Which of 10 indium-doped crystals has a change in volume per atom of 1.0 %, within 0.1 %? We calculate the change in volume per atom one candidate at a time with HSE06 in the unnamed code.

Previous calculations provide the following values of distance to the site's neighbours for the candidates:

```
candidate  crystal structure                      defect  mean distance to neighbours (Å)
IrSn2               fluorite  In-doped, cell of 24 atoms                           2.7871
AlBiO3                   R3c  In-doped, cell of 40 atoms                           2.1109
Sc6TeO12                 R-3  In-doped, cell of 38 atoms                           2.1767
BaLa2PdO5             P4/mbm  In-doped, cell of 36 atoms                           2.0393
Al2Ru                   Fddd  In-doped, cell of 48 atoms                           2.7129
Mg3BN3              P6_3/mmc  In-doped, cell of 56 atoms                           1.9109
CdGeAs2                I-42d  In-doped, cell of 40 atoms                           2.6682
BaSi2                 P4_332  In-doped, cell of 24 atoms                           2.6394
RuSi               CsCl type  In-doped, cell of 32 atoms                           2.6196
ZnAg2SiS4                 Pc  In-doped, cell of 32 atoms                           2.6386
```

For indium-doped crystals, a smaller change in volume per atom has mostly been found together with a larger distance to the site's neighbours, and the selection relies on this.

For In-doped BaSi2, the first candidate, the change in volume per atom comes out as 2.6 %. The value is too high. Next comes In-doped IrSn2, with a larger distance to the site's neighbours of 2.7871 Å, giving 0.2 %. A linear estimate from the last two results places the target near a distance to the site's neighbours of 2.7379 Å. The closest remaining candidate, In-doped Al2Ru at 2.7129 Å, yields 1.1 %. This crystal meets the target of 1.0 % within the tolerance, so the search stops here.